For Ti2NiMo3 (Cm), we need the pressure at which its lattice parameter b comes to 2.6396 Å within 0.0010 Å. We find it with PBE runs in CP2K 2026.2. Runs can only be done at 0, 1.5, 3 and 6 GPa.

The first run, at 0 GPa, gives 2.6518 Å. It is known that pressure usually shortens the lattice parameters. As the current value is too high, the search moves to 3 GPa and obtains 2.6389 Å. That is close enough to the target of 2.6396 Å, and the search stops here. By interpolation, the setting for exactly 2.6396 Å is about 2.84 GPa.